Sought is a crystal among 11 crystals of space group P6_3/mmc whose elastic constant C12 is 30 GPa (within 3 GPa). Candidates are calculated one after the other with PBEsol, using VASP.

For reference, volume per atom is listed below for all candidates, taken from calculations made earlier.

| candidate | volume per atom (Å³) |
|---|---|
| Rb3Sb | 47.65 |
| SrCuP | 20.14 |
| SrLiP | 21.57 |
| Hf2RuC | 14.73 |
| GaCuO2 | 10.94 |
| KZnSb | 30.53 |
| RbO | 20.52 |
| BaLiSb | 30.73 |
| AlAgO2 | 10.95 |
| HgP2 | 21.56 |
| Mg | 22.59 |

The candidates were chosen with the help of a trend seen in earlier results for crystals of space group P6_3/mmc: where the volume per atom is larger, the elastic constant C12 is mostly lower.

The search is started with GaCuO2. Its elastic constant C12 is found to be 87 GPa. The value lies above the target, and a candidate with a larger volume per atom is taken: KZnSb (30.53 Å³), which gives 28 GPa. This crystal matches the target of 30 GPa within the tolerance and is taken as the result of the search.